### Matching a wanted minimum direct gap within crystals that contain nitrogen

The task is to pick out, from 13 crystals that contain nitrogen, one with a minimum direct gap of 0.76 eV within 0.10 eV. The candidates are calculated singly with LDA in CP2K 2026.2.

For guidance we have the mean atomic mass of all candidates, as follows:

```
candidate    structure  mean atomic mass (u)
Y2InN3          I4/mmm                  55.8
Mg2ZnC3N6         C2/m                  19.5
GaIn2BN4            Pm                  45.8
Al2GaInN4        P-42m                  36.8
AlB5N6           P-62m                  13.8
SiGeN2O           P2_1                  28.9
Sc2InN3          P-3m1                  41.1
YAl2Ga2InN6         Cm                  40.1
GaIn2N3         Cmc2_1                  56.9
ScGa2InN4        P-42m                  44.4
InAlN2            Pmma                  42.5
Sc2GaN3         I4/mmm                  33.6
Mg2SiGeN4           Pc                  25.7
```

Earlier results for crystals that contain nitrogen show that those with a higher mean atomic mass mostly have a smaller minimum direct gap. We use this to guide the choice.

The first candidate is Y2InN3, and it gives 0.60 eV. That is too low, so we moved to a crystal with a lower mean atomic mass: GaIn2BN4, at 45.8 u. It gives 0.81 eV. This crystal meets the target of 0.76 eV, which completes the search.